Matching a wanted Fermi velocity among crystals of the Cu3Au type

The question is which of 15 crystals of the Cu3Au type has a Fermi velocity of 7.4 ×10⁵ m/s, within 0.2 ×10⁵ m/s. The Fermi velocity is calculated with LDA in Quantum ESPRESSO, for one candidate at a time.

The table below lists the volume per atom of each candidate. These values come from earlier calculations.

| candidate | volume per atom (Å³) |
|---|---|
| TaIr3 | 14.3 |
| InPd3 | 15.2 |
| CuAu3 | 15.2 |
| Ni3Sn | 12.0 |
| ScAl3 | 16.4 |
| TaRu3 | 14.0 |
| MnPt3 | 14.1 |
| Cu3Au | 12.3 |
| LiAu3 | 15.3 |
| MnZn3 | 12.2 |
| Co3Ni | 10.0 |
| YSn3 | 24.3 |
| AgMo3 | 15.1 |
| YAl3 | 18.3 |
| FeCo3 | 10.2 |

For crystals of the Cu3Au type, a larger volume per atom mostly goes with a higher Fermi velocity. The search uses this as a guide.

The search starts with MnZn3. It gives 4.0 ×10⁵ m/s.

The value is too low. So the search moves to a larger volume per atom. The next candidate is YAl3 (18.3 Å³), which gives 8.0 ×10⁵ m/s.

By a linear estimate, the target needs a volume per atom of about 17.4 Å³. Among the remaining crystals, ScAl3 is closest (16.4 Å³). It gives 7.7 ×10⁵ m/s.

On a straight line through the last two points, the target lies at a volume per atom of about 14.5 Å³. TaIr3, with 14.3 Å³, is nearest among those left. Its result is 6.2 ×10⁵ m/s.

A straight line through the last two results puts the target at a volume per atom of about 16.0 Å³. Of the candidates left, LiAu3 comes nearest, at 15.3 Å³. It gives 7.3 ×10⁵ m/s.

This crystal fits. Five runs were made in all.